### Finding the share of Ge replaced by C at which Si4Ge5Sn (Cm) reaches a set lattice parameter c

Question: at which share of Ge replaced by C does the lattice parameter c of Si4Ge5Sn (Cm) reach 8.798 Å, within 0.100 Å? I answer it with PBE calculations in VASP. I can only run the calculations at 0, 20, 60, 80 and 100 %.

I start at 100 %, which gives 7.831 Å. My first run was at one end of the range of settings, and its value came out too low. That leaves only settings on one side, so I ran 60 % next. It gives 8.761 Å. 60 % meets the target: 8.761 Å, after two runs.